Calculations with PBE in VASP 6.6.1 are used to track down the biaxial strain in the (0001) plane at which the volume per atom of Al4C3 (R-3m) comes to 11.54 Å³, allowing a margin of 0.02 Å³. Runs are available at -1, -0.5, 0, +0.5 and +1 % and at no other settings.

The search begins at 0 %, where the result is 11.65 Å³. So far the result is too high. Physics offers a guide here: stretching a crystal usually gives it more volume. Following that hint, the next run uses -0.5 % and yields 11.55 Å³. This result is close enough to the target of 11.54 Å³, and the search stops.